Calculations with r2SCAN in VASP are used to determine the share of Si replaced by Sb at which the lattice parameter c of Ti2WMoSi4 (Pmm2) equals 4.941 Å, within 0.030 Å. Runs can be performed at 0, 6.25, 12.5 and 25 %, and at no other setting.

The first run, at 25 %, gives 5.153 Å. The first run used the extreme setting at one end of the available range, and its value was already too high. Only settings on one side of it could therefore bring the value down, and the next run used 6.25 %, which gave 4.894 Å. From a straight line through the two latest runs, the target lies at about 9.7 %. The nearest setting available is 12.5 %. It gives 5.023 Å. The search ends without a match. The settings 6.25 % and 12.5 % are adjacent, and their results bracket the target of 4.941 Å, yet both fall outside the tolerance. The closest result, 4.894 Å, belongs to 6.25 %. A straight line between the two results meets the target at approximately 8.5 %.